This page tracks a search among 8 crystals of space group Pmm2. The goal is a density of states near the Fermi level of 0.95 states/eV per atom, give or take 0.03 states/eV per atom. Candidates are calculated one by one with PW91 in SIESTA. All calculations start from structures relaxed with PBEsol. The table below gives the known mean atomic mass of each candidate.

| candidate | mean atomic mass (u) |
|---|---|
| AlBSbN | 43 |
| Sr2Al2GaGe | 62 |
| ZrTaSiGe | 93 |
| Ga4BiAs3 | 89 |
| Co5Re3 | 107 |
| AlBPN | 21 |
| CoAg3 | 96 |
| AlBAsN | 32 |

We pick candidates using earlier results for crystals of space group Pmm2. In that group, mean atomic masses and densities of states near the Fermi level mostly rise together.

Candidate 1 is AlBAsN. It gives 0.20 states/eV per atom.

Since the value is too low, we look for a higher mean atomic mass. CoAg3 has 96 u. It gives 0.95 states/eV per atom.

The result is close enough to the target. So this crystal is the one we wanted.